The goal is the biaxial strain in its plane at which MoTeSe (single layer) has a band gap of 1.337 eV, to within 0.020 eV. Runs use HSE06@PBE in GPAW. The geometries used here were relaxed with r2SCAN in a separate step. Only the settings 0, +1.2, +2.4 and +3.6 % are available for runs.

Starting at 0 %, the result is 1.656 eV. +1.2 % is tried next and gives 1.548 eV. It was the only direction left, because the first run used an extreme setting and its value was too high. A straight line through the two latest runs hits the target near +3.5 %, so the next run is at +3.6 %. It gives 1.337 eV. With this result inside the tolerance, the search is complete.